We searched for the biaxial strain in its plane that brought the band gap of WMo3Se7S (single layer) to 1.23 eV, within 0.02 eV, using LAK calculations in VASP 6.6.1. Runs could be carried out only at -2, -1, 0, +1 and +2 %.

The first run, at 0 %, gave 1.51 eV. The value was above the target. Since a single run gave no direction, we tried +1 % next, which gave 1.42 eV. From the last two runs, a linear estimate placed the target near +3.1 %. We used the closest available setting, +2 %, and obtained 1.23 eV. The value fell within the tolerance around the target of 1.23 eV, which ended the search.